Selecting from crystals of 5 elements by formation energy

Out of 14 crystals of 5 elements, one with a formation energy of -0.6456 eV/atom is sought, within 0.1000 eV/atom. Each candidate is calculated in turn with r2SCAN in the unnamed code.

The mean atomic mass of every candidate is known beforehand:

\begin{tabular}{lr}
\hline
candidate & mean atomic mass (u) \\
\hline
Ti2Al2Cu2PdPt (P-4m2) & 72 \\
Sr4Zr2HfTiO12 (P4/m) & 48 \\
BeCu2GeTe3Se (P1) & 84 \\
ZnCd4HgSe5S (P1) & 95 \\
Al4Ga2In2As5N3 (Pm) & 56 \\
SrZrTiPbO6 (I-4) & 53 \\
GaAg2BTeSe3 (P1) & 83 \\
ZnAg2SnSe3S (Cm) & 84 \\
Al4In2BiAs4P (P3m1) & 73 \\
HfTi2Ta2NbN6 (Pmm2) & 68 \\
Cd2SiGeAs2P2 (C2) & 67 \\
ZrHfSiGeO8 (I-4) & 42 \\
In2Cu2TeSeS2 (P1) & 78 \\
BaAl2Pb3Bi2O12 (I4mm) & 71 \\
\hline
\end{tabular}

The search relies on a trend seen in earlier results for crystals of 5 elements. Those with a higher mean atomic mass mostly have a higher formation energy.

First comes BaAl2Pb3Bi2O12, with a formation energy of -1.7522 eV/atom. That is too low, so the next candidate has a higher mean atomic mass: BeCu2GeTe3Se, with 84 u. It gives -0.2562 eV/atom. Joining the last two results by a straight line suggests a mean atomic mass of about 81 u. GaAg2BTeSe3, at 83 u, is the nearest remaining candidate and gives -0.2672 eV/atom. That is too high, so the next candidate has a lower mean atomic mass: Al4In2BiAs4P, with 73 u. It gives -0.4091 eV/atom. The result is above the target. A crystal with a lower mean atomic mass is next, Ti2Al2Cu2PdPt at 72 u, and it gives -0.6732 eV/atom. Ti2Al2Cu2PdPt gives -0.6732 eV/atom, which meets the target. The search needed five runs.